Among 12 crystals that contain selenium, one with a band gap of 0.881 eV is sought, within 0.040 eV. The band gap comes from TPSS runs in VASP 6.6.1, one candidate after the other. Structures had been relaxed with r2SCAN before these calculations.

For every candidate the mean atomic mass is known in advance:

```
candidate     structure  mean atomic mass (u)
ZnCdHg2Se2S2       Pmm2                   100
Si4Se7S              C2                    58
GaAgSe2           I-42d                    84
GeSn2Te2Se         P3m1                   107
Cd2TeSe            P3m1                   108
Al4GeSb2Se        I-42m                    63
CuBiSeO          P4/nmm                    92
Cd2SnPb2Se5         R3m                   115
Pt2TeSe          P4/mmm                   149
ZnIn2Se4          I-42m                    87
Ga2CuAuSe4          I-4                    89
ZrHfSnSe6          P3m1                    96
```

In earlier results for crystals that contain selenium, mean atomic mass and band gap mostly move in opposite directions. A candidate with a higher mean atomic mass is therefore expected to have a smaller band gap.

1. The search starts with ZnCdHg2Se2S2, which gives 0.177 eV.
2. The last result is too low. A lower mean atomic mass points to GaAgSe2 (84 u), which gives 0.523 eV.
3. By a straight line through the two latest results, the target lies near a mean atomic mass of 67 u. Al4GeSb2Se, at 63 u, is nearest and gives 0.862 eV.

This crystal meets the target of 0.881 eV, and the search ends after three runs.